Which of 13 films that contain oxygen has an electron affinity of 4.49 eV, within 0.07 eV? The electron affinity is calculated for one candidate at a time. The calculations use PBEsol+D3 in SIESTA 5.4.2. The crystal structures were relaxed beforehand with PBE. Earlier calculations give the band gap of each candidate. The table lists them.

```
candidate	crystal structure	film	band gap (eV)
Zn2CdO3(11-20)	P3m1	5.1 Å	1.33
MgZnO2(11-20)	R3m	4.9 Å	2.09
GeSnO4(001)	I4_1/a	10.9 Å	0.91
Al2O3(001)	C2/m	16.5 Å	2.71
Zn3CdO4(11-20)	P3m1	5.0 Å	1.46
InCuO2(11-20)	P6_3/mmc	5.0 Å	0.26
AlGaO3(11-20)	R3c	4.9 Å	1.88
ZnCdO2(11-20)	R3m	3.4 Å	1.71
Mg2SnO4(100)	Pbam	5.2 Å	2.06
Mg2ZnCdO4(11-20)	P3m1	6.7 Å	1.63
LaAlO3(100)	I4/mcm	10.8 Å	3.66
ZnO(10-10)	wurtzite	8.5 Å	1.23
Cd2SiO4(010)	Pbam	14.6 Å	0.43
```

Earlier results cover films that contain oxygen. In them, the electron affinity is mostly smaller where the band gap is larger. This helps decide which candidate to try.

The first calculation is for LaAlO3(100). It gives an electron affinity of 2.50 eV.

The result is below the target. A crystal with a smaller band gap is needed. AlGaO3(11-20) has a band gap of 1.88 eV, and it gives 4.93 eV.

Use a straight line through the two latest results. It suggests a band gap of about 2.20 eV. The nearest candidate left is MgZnO2(11-20), at 2.09 eV. It gives 3.30 eV.

A straight line through the last two results puts the target at a band gap of about 1.94 eV. Among the crystals left, Mg2SnO4(100) comes nearest, at 2.06 eV. It gives 4.47 eV.

This crystal meets the target of 4.49 eV. The search is complete.